This search targets a longitudinal speed of sound of 5.572 km/s (within 0.070 km/s) among 11 crystals that contain selenium. I calculate candidates one by one with MACE-MPA-0 in MACE 0.3.16.

I start from the mean nearest-neighbour distance values of the candidates, known from earlier calculations and collected in the following table.

| candidate | structure | mean nearest-neighbour distance (Å) |
|---|---|---|
| Mg6TeSe3S2 | Pm | 2.5499 |
| MgCdSe2O8 | C2/m | 1.7502 |
| CdPb3Te2Se2 | P2_1/m | 3.0537 |
| Sn2SeS | R-3m | 2.9600 |
| Zn2CdTe2Se | Cm | 2.5986 |
| Na7LiSe4 | P-43m | 2.9036 |
| AlInAg2Se4 | Ama2 | 2.4879 |
| Pb4TeSeS2 | P2/m | 3.0587 |
| Mg2ZnCdSeS3 | Amm2 | 2.4678 |
| Ca2SeSO6 | Pmn2_1 | 1.7856 |
| Sn3Se2S | P-3m1 | 2.9792 |

In earlier results for crystals that contain selenium, candidates with a larger mean nearest-neighbour distance mostly showed a lower longitudinal speed of sound. I choose the next candidate accordingly.

I begin with Pb4TeSeS2 and find a longitudinal speed of sound of 3.083 km/s.

Since the value is too low, the next candidate should have a smaller mean nearest-neighbour distance. I take Ca2SeSO6 (1.7856 Å), which yields 5.528 km/s.

The value agrees with 5.572 km/s within the tolerance, so this crystal is the answer to the search.